The task is to find which of 9 crystals of space group Pmn2_1 has a minimum direct gap of 3.205 eV, within 0.100 eV. The minimum direct gap is computed with LDA in SIESTA, one candidate at a time.

For each candidate we already have the volume per atom from previous calculations, as listed here:

```
candidate	volume per atom (Å³)
Cu2HgSiTe4	27.040
MgPb2S3	23.505
MgZn2S3	20.045
TaNbO5	13.527
Sn2SeS	24.509
Mg2GaAgSe4	25.145
Sn2SeS3	22.511
Li3VO4	10.101
GaInTeS	24.358
```

In earlier results for crystals of space group Pmn2_1, candidates with a larger volume per atom mostly showed a smaller minimum direct gap. That trend guides the selection here. Run 1: Cu2HgSiTe4, giving 0.189 eV. The result falls short, so we pick TaNbO5, with a smaller volume per atom of 13.527 Å³. Its result is 2.478 eV. Too low. We move to a crystal with a smaller volume per atom, namely Li3VO4 (10.101 Å³), which gives 4.076 eV. Based on the results so far and the rule used to guide the search, the crystal we want should have a volume per atom between 10.101 Å³ and 13.527 Å³. None of the remaining untried candidates falls in that range. The closest result was that of TaNbO5, at 2.478 eV.